Biaxial strain in its plane as a control parameter for the minimum direct gap of Mo2SeS3 (single layer)

Calculations at the LDA level with GPAW 26.7.0 were used to find the biaxial strain in its plane for which the minimum direct gap of Mo2SeS3 (single layer) equals 1.605 eV to within 0.006 eV. The crystal structures had been relaxed beforehand with PBEsol. Only the settings -1, -0.5, 0, +0.5 and +1 % could be sampled in the calculations.

A value of 1.704 eV resulted from the initial run at 0 %. A second run at +1 % was made to determine the direction, since the first value was too high. It yielded 1.609 eV. This is within the tolerance, and the search was therefore ended.